Question: at which biaxial strain in the (0001) plane does the in-plane stress of GaSe (R3m) reach 2.75 GPa, within 0.30 GPa? We answer this with PBE+D3(BJ) calculations in VASP. The list of possible settings is fixed: -3, -1.5, +1.5 and +3 %. Runs at other settings are not possible.

The first run, at −3 %, gives −3.75 GPa. So far the result is too low. From physics, more stretching needs more tensile stress. The next setting is chosen on the side this points to. +1.5 % gives 1.53 GPa.

A linear estimate from the last two points puts the target near +2.5 %. We run +3 %, the closest setting. It gives 2.89 GPa. This matches 2.75 GPa within the tolerance. No further runs are needed.